Here is the question. Which of these 9 crystals of three elements has a maximum zone-centre phonon frequency without LO shift of 348.3 cm⁻¹, within 30.0 cm⁻¹? We calculate the maximum zone-centre phonon frequency without LO shift one candidate at a time, with GFN1-xTB in tblite.

From earlier calculations, we already know the volume per atom of each candidate. Here they are.

```
candidate  structure  volume per atom (Å³)
GeSnC14         Amm2                  7.17
Al5B2P7         Imm2                 18.59
Ti4C3N         Pm-3m                  9.66
Si5SnC6           C2                 11.54
AuB3As3           Pm                 18.46
CuAg3Br4        R-3m                 23.71
Ga3SbP4          R3m                 23.60
Si3Ge5Sn2        R3m                 25.12
In6As5N         P3m1                 25.77
```

Here is a rule of thumb for crystals of three elements. When the volume per atom is larger, the maximum zone-centre phonon frequency without LO shift is mostly lower. Earlier results support this, and we use it to choose.

The search begins with GeSnC14. Its maximum zone-centre phonon frequency without LO shift is 1234.6 cm⁻¹.

The value is above the target. Next comes a crystal with a larger volume per atom: Si3Ge5Sn2, at 25.12 Å³. Its result is 348.0 cm⁻¹.

That is close enough to the target. This crystal is the one, and it took two runs to find.